Effect of biaxial strain in the (001) plane on the mean nearest-neighbour distance of Ta (bcc)

We want the biaxial strain in the (001) plane at which Ta (bcc) has a mean nearest-neighbour distance of 2.904 Å, to within 0.001 Å. The runs below use spline MEAM in LAMMPS 22 Jul 2025. Keep in mind that the calculations are available at 0, +1, +2 and +3 % and at no other settings.

At 0 %, the result is 2.878 Å. At this point the result is too low. It is known that stretching a crystal usually moves its atoms apart. Following that, the next run uses +2 %, and the value there is 2.895 Å.

A linear estimate from the last two runs puts the target near +3.1 %. We run at +3 %, the closest available setting, and get 2.905 Å. That result is close enough to the target, and the search ends.